LAMMPS 22 Jul 2025 calculations with EAM guide the search. The target is a lattice parameter a of 11.787 Å for Fe3Ni2 (C2/m), within 0.030 Å. We vary the share of Fe replaced by Mo. We restrict the search to the settings we can compute, which are 0, 33.3, 66.7 and 100 %.

At 66.7 % the calculation gives 12.248 Å. Too high. To find the direction we need a second point. At 0 % the result is 11.768 Å. This is close enough. We end the search here. The runs bracket the target. Interpolation places exactly 11.787 Å near 2.6 %.